Target minimum direct gap within crystals that contain magnesium

Which of 10 crystals that contain magnesium has a minimum direct gap of 4.633 eV within 0.100 eV? Minimum direct gap is calculated one candidate at a time with G0W0@PBE in VASP 6.6.1. Structures were relaxed beforehand with PBEsol.

Known mean atomic mass of each candidate:

| candidate | structure | mean atomic mass (u) |
|---|---|---|
| MgCdS2 | P3m1 | 50.2 |
| MgS | zinc blende | 28.2 |
| MgSnO3 | R3c | 38.2 |
| MgHfO3 | cubic perovskite | 50.2 |
| MgCO3 | R-3c | 16.9 |
| KMgBi | P4/nmm | 90.8 |
| Sr2MgSO6 | Fm-3m | 32.8 |
| Mg2SeS | P4/mmm | 39.9 |
| MgZnAsI | P3m1 | 72.9 |
| CaMgTe2 | P3m1 | 79.9 |

Previous results for crystals that contain magnesium mostly pair a higher mean atomic mass with a smaller minimum direct gap, and candidates are chosen accordingly. MgCO3 first. Its minimum direct gap comes out as 8.883 eV. Above the target, so a higher mean atomic mass is tried next. MgZnAsI, at 72.9 u, gives 1.423 eV. Since the target is undershot, the next candidate is MgSnO3, whose mean atomic mass is lower at 38.2 u, and it returns 4.239 eV. By a straight line through the last two results, the target lies near a mean atomic mass of 33.3 u. Sr2MgSO6, at 32.8 u, comes nearest and gives 4.564 eV. Match found after four runs: this crystal meets 4.633 eV within tolerance.